At which share of Li replaced by K does the lattice parameter a of LiF (rock salt) come to 5.17 Å? The answer is found by calculations with PBEsol in VASP. A deviation of up to 0.07 Å is accepted. Runs are possible only at the following settings: 0, 25, 50, 75 and 100 %.

Run one uses 50 %. It yields 4.93 Å. The value is too low. One run is not enough to know which way to go. A second run at 100 % provides this. It gives 5.31 Å. Fitting a straight line to the last two runs gives an estimate of 82 %. The run is made at 75 %, the nearest available setting. The result is 5.14 Å. This value lies within the tolerance. The search is complete after three runs.

All runs from this workflow are collected in the following table. They appear in the order of execution.

| share replaced (%) | a (Å) |
|---|---|
| 50 | 4.93 |
| 100 | 5.31 |
| 75 | 5.14 |